# Band gap among crystals that contain antimony

We seek, among 11 crystals that contain antimony, a crystal whose band gap is 2.1 eV to within 0.1 eV. Each candidate is calculated in turn using r2SCAN+D3(BJ) in GPAW 26.7.0. The crystal structures were relaxed beforehand with PBE.

Each candidate's mean atomic mass, known in advance, is given below.

```
candidate          mean atomic mass (u)
Al2SbP (P-4m2)                       52
Al2SbAs (R3m)                        63
GaInSbAs3 (P3m1)                     89
In4Sb3P (P-43m)                     107
Al5Sb2As2P (Imm2)                    56
AlSb (Cmcm)                          74
GaBSbAs (R3m)                        69
KSbSO2 (P4mm)                        45
AlGaSbAs (Pmm2)                      73
AlGaSbP (P3m1)                       62
Na6SbPS8 (P-4)                       34
```

In earlier results for crystals that contain antimony, crystals with a higher mean atomic mass mostly have a smaller band gap. This rule, which applies to crystals that contain antimony, directs the search.

The first run concerns In4Sb3P and gives 0.0 eV.

The result is below target, so a lower mean atomic mass is called for. KSbSO2 has 45 u and comes out at 0.0 eV.

This is too low, so a crystal with a lower mean atomic mass is tried next: Na6SbPS8, whose mean atomic mass is 34 u. It gives 2.2 eV.

The result meets the target of 2.1 eV, so this is the crystal that was looked for.